This entry searches for the biaxial strain in the (111) plane at which the minimum direct gap of Mg3CdS4 (P-43m) is 2.658 eV, allowing 0.002 eV. PBEsol calculations in SIESTA supply the values. The calculations can be set up at -4.5, -3, -1.5 and 0 %, and at no other settings.

Starting at 0 %, the calculation gives 2.662 eV. The value from the first run, taken at an end of the range, was too high. The settings left to try all lie on the same side of it. Of these, -3 % is next, with a result of 2.614 eV. The target lies between the results at -3 % and 0 %, so the next run is at -1.5 %, between them. It gives 2.658 eV. This meets the target of 2.658 eV within the tolerance, which ends the search.